**Tuning the volume per atom of CoNi2PtSi4 (Pm) by varying the biaxial strain in the (001) plane**

The task is to find the biaxial strain in the (001) plane that gives CoNi2PtSi4 (Pm) a volume per atom of 12.94 Å³ within 0.01 Å³. Each run is a SevenNet-0 calculation in SevenNet 0.13.0. Calculations can only be done at -1.2, 0, +1.2 and +2.4 %.

I started at 0 %, which gives 12.84 Å³. So far the value is too low. The next setting follows from the fact that stretching a crystal usually gives it more volume, which points to +2.4 %. Its result is 13.04 Å³. Drawing a straight line through the last two results gives roughly +1.2 %. The next run is at +1.2 %, the nearest available setting, and gives 12.94 Å³. With this result inside the tolerance, the search is complete after three runs.